To find the biaxial strain in the (001) plane at which CoNi2Pt3 (C2/m) attains a density of 16.669 g/cm³, within 0.020 g/cm³, we performed a series of EAM calculations with LAMMPS 22 Jul 2025. Since runs are possible only at -1.5, -0.75, 0, +0.75 and +1.5 %, the answer is restricted to these values.

The first calculation, at +0.75 %, gives 16.453 g/cm³. It is known that stretching a crystal usually lowers its density. As the current result was too low, this pointed to 0 % as the next setting, and the run there gave 16.538 g/cm³. The straight line defined by the last two results crosses the target at approximately -1.16 %, so the next run was made at -1.5 %, the nearest available setting. It yields 16.719 g/cm³. A straight line through the last two results reaches the target at about -1.09 %. The nearest available setting is -0.75 %, which gives 16.628 g/cm³. No available setting reached the target of 16.669 g/cm³ within the tolerance. Although it lies between the results for the adjacent settings -1.5 % and -0.75 %, both miss it, with -0.75 % coming closest at 16.628 g/cm³. A straight line between the two results would reach the target at about -1.09 %.

The runs described above are summarized in the following table in the sequence in which they were made.

```
strain (%)  density (g/cm³)
0.75                 16.453
0                    16.538
-1.5                 16.719
-0.75                16.628
```